The question is which of 8 crystals that contain sulfur has a minimum direct gap of 1.55 eV, within 0.10 eV. The minimum direct gap is calculated for one candidate at a time with HSEsol in VASP. The structures used were not relaxed with the present method but had been relaxed earlier with PBEsol.

The mean atomic mass is already known for every candidate and is listed below.

```
candidate,mean atomic mass (u)
Mg3SeS2 (I-4m2),36.0
CuAgGeS3 (Cm),56.7
Li6HS2I (C2),23.4
ZnS (wurtzite),48.7
ZnCd3SeS3 (R3m),72.2
SiS2 (P6_222),30.7
CdPb2SeS2 (P3m1),111.7
Pb2TeS (Pm),143.5
```

Among crystals that contain sulfur, minimum direct gap mostly falls as mean atomic mass rises according to earlier results. This trend was used to pick the next candidate. For Mg3SeS2, taken as the first candidate, 3.91 eV is obtained. Too high a value is obtained, so the search moves to a higher mean atomic mass. CdPb2SeS2, at 111.7 u, gives 1.02 eV. To bring the result up, ZnCd3SeS3 was tried, having a lower mean atomic mass of 72.2 u. It gives 2.06 eV. No crystal meeting the criterion was identified in three runs. The required mean atomic mass is estimated to lie between 72.2 u and 111.7 u, judging from the results obtained and the rule followed in the search. None of the candidates not yet computed has a value in that range. The best result was recorded for ZnCd3SeS3: 2.06 eV.